### Finding the isotropic strain at which Pd (fcc) reaches a target shortest interatomic distance

For Pd (fcc), we look for the isotropic strain that gives a shortest interatomic distance of 2.715 Å within 0.009 Å. Each run is a calculation with PBE in the unnamed code. Calculations can be carried out only at the following settings: -2.55, 0, +2.93 and +3.97 %.

The first run, at 0 %, gives 2.788 Å.

The value obtained so far is too high. Since stretching the lattice lengthens the bonds, the next run uses -2.55 %, which gives 2.717 Å.

With 2.717 Å at -2.55 %, the target is met.